### Finding a crystal of a chosen minimum optical phonon frequency among crystals with the half-Heusler structure

Which of 12 crystals with the half-Heusler structure has a minimum optical phonon frequency of 181.4 cm⁻¹, within 4.0 cm⁻¹? Candidates are calculated one after another with PET-OMAD-S, run in UPET.

Earlier calculations give the following values of mean nearest-neighbour distance for the candidates.

| candidate | mean nearest-neighbour distance (Å) |
|---|---|
| NbCoPb | 2.592 |
| MgNiBi | 2.676 |
| MgCdGe | 2.763 |
| LiZnSb | 2.726 |
| TiPtSn | 2.664 |
| YPtBi | 2.878 |
| InAuPd | 2.703 |
| InAuGe | 2.770 |
| LiZnN | 2.102 |
| LiGaGe | 2.571 |
| LiHgN | 2.342 |
| NbRhPb | 2.690 |

Previous results for crystals with the half-Heusler structure indicate that a larger mean nearest-neighbour distance mostly comes with a lower minimum optical phonon frequency. Candidates were chosen with this in mind.

For MgNiBi, taken first, the minimum optical phonon frequency is 157.5 cm⁻¹.

Below target, so the next candidate has a smaller mean nearest-neighbour distance: NbCoPb at 2.592 Å, giving 181.1 cm⁻¹.

This crystal is the one sought, and the search ends.